# Data for LaYAl2O6 (R32): volume per atom against biaxial strain in the (10-10) plane

Calculations with PBE in the unnamed plane-wave code were used to determine the biaxial strain in the (10-10) plane at which the volume per atom of LaYAl2O6 (R32) reaches 10.898 Å³, within 0.020 Å³. No settings other than -0.75, 0, +0.75 and +1.5 % were considered in the calculations.

The value obtained in the first run, at 0 %, is 10.803 Å³. The next run used +1.5 %, which gave 11.024 Å³. This setting was chosen on the side indicated by physics, since stretching a crystal usually gives it more volume and the preceding value was too low. A linear estimate through the last two results gives about +0.64 %. The closest available setting, +0.75 %, is used next and yields 10.908 Å³. The target 10.898 Å³ is thereby reached within the tolerance, and no further runs were made.

The runs are summarized in the following table in the order in which they were made.

| strain (%) | volume per atom (Å³) |
|---|---|
| 0 | 10.803 |
| 1.5 | 11.024 |
| 0.75 | 10.908 |